The goal is an ionisation energy of 4.876 eV, within 0.100 eV, found among 13 films with (100) faces. The ionisation energy of each candidate is calculated in turn with PBEsol in VASP 6.6.1.

From earlier calculations, we already know the band gap of every candidate. The table lists them.

| candidate | crystal structure | film | band gap (eV) |
|---|---|---|---|
| YSc2InN4(100) | I-4m2 | 4.6 Å | 1.0 |
| BaSrZrTiO6(100) | I-4 | 11.4 Å | 2.8 |
| Pb4TeSeS2(100) | C2/m | 21.1 Å | 0.5 |
| SiSn(100) | Imm2 | 4.2 Å, H-capped | 1.8 |
| In3Sb2As(100) | I-4m2 | 9.1 Å | 0.6 |
| AlNO4(100) | P2_1 | 11.6 Å | 2.0 |
| AlIn2P3(100) | I-4m2 | 6.1 Å | 0.4 |
| LiLaSb2(100) | P4/nmm | 6.5 Å | 0.5 |
| CaTiO3(100) | Pnma | 5.4 Å | 3.0 |
| BaAl2Te4(100) | I422 | 8.5 Å | 2.1 |
| HfO2(100) | P4_2/nmc | 16.0 Å | 3.7 |
| RbO(100) | Immm | 4.2 Å | 1.0 |
| ZnCd2Te3(100) | I-4m2 | 9.0 Å | 1.5 |

In earlier results for films with (100) faces, the ionisation energy was mostly higher where the band gap was larger. This helps decide which candidate to try. The search opens with LiLaSb2(100), whose ionisation energy is 3.315 eV. That is too low, so next is a crystal with a larger band gap. This is SiSn(100), at 1.8 eV, and it gives 4.924 eV. This crystal meets the target, and we stop.